A survey of crystals that contain aluminium in search of a wanted elastic constant C44

The task is to pick, from 10 crystals that contain aluminium, a crystal with an elastic constant C44 of 55 GPa within 3 GPa. We calculate the elastic constant C44 with PET-OMat-S in UPET, one candidate at a time.

Earlier calculations give the formation energy for every candidate, as listed in the following table.

| candidate | structure | formation energy (eV/atom) |
|---|---|---|
| Al6Co3PtRu2 | P4/mmm | -0.6719 |
| AlFe3B | Pm-3m | -0.1467 |
| HfTaAlC | P-3m1 | -0.6329 |
| Al3Rh | Cu3Au type | -0.5040 |
| Al5P2N3 | R-3m | -0.6029 |
| Al3CoNiRu | P4mm | -0.6406 |
| Al8Ge5B | R-3m | 0.1953 |
| Al2Ni2Cu3 | R3m | -0.1253 |
| Ta3AlNi8 | R3m | -0.2844 |
| TiAl3Co4 | Im-3m | -0.5785 |

In earlier results for crystals that contain aluminium, the formation energy and the elastic constant C44 mostly move in opposite directions, those with a higher formation energy having a lower elastic constant C44. We follow this trend in choosing. A first calculation for Al5P2N3 yields an elastic constant C44 of 106 GPa. Since the result is too high, we move to AlFe3B, whose formation energy of -0.1467 eV/atom is higher. Its result is 68 GPa. The value lies above the target, so the next candidate should have a higher formation energy. We choose Al2Ni2Cu3 (-0.1253 eV/atom) and obtain 54 GPa. That settles the search: this crystal is the one that was looked for.